I looked for a minimum direct gap of 2.949 eV, within 0.100 eV, among 14 crystals that contain vanadium. Each candidate was calculated in turn, using PBEsol in VASP 6.6.1. Below is what earlier calculations give for the mean nearest-neighbour distance of each candidate.

```
candidate	mean nearest-neighbour distance (Å)
Li7VO6 (R3)	1.89
VBO4 (I-4)	1.50
VAlS4 (I-4)	2.17
VTlGeC (R3m)	2.08
V2ZnCdS7 (C2)	2.18
LiV2HO6 (R3)	1.66
VAlO4 (Cmcm)	1.74
VAlO4 (P-42_1m)	1.80
TaVBi2O8 (P2/c)	1.88
Na3VSe4 (I-43m)	2.54
CaVAsO6 (Cm)	1.77
Ta2NbVO10 (Cm)	1.86
Sc3V3N8 (P-6)	1.82
VCu3Se4 (P-43m)	2.36
```

I chose by mean nearest-neighbour distance. In earlier results for crystals that contain vanadium, crystals with a larger mean nearest-neighbour distance mostly have a smaller minimum direct gap.

The first candidate was V2ZnCdS7. Its minimum direct gap came out at 0.509 eV. That falls short. A crystal with a smaller mean nearest-neighbour distance should help, so I ran VBO4, whose mean nearest-neighbour distance is 1.50 Å. It gave 2.958 eV. That matches 2.949 eV within the tolerance. This is the one. It took two runs.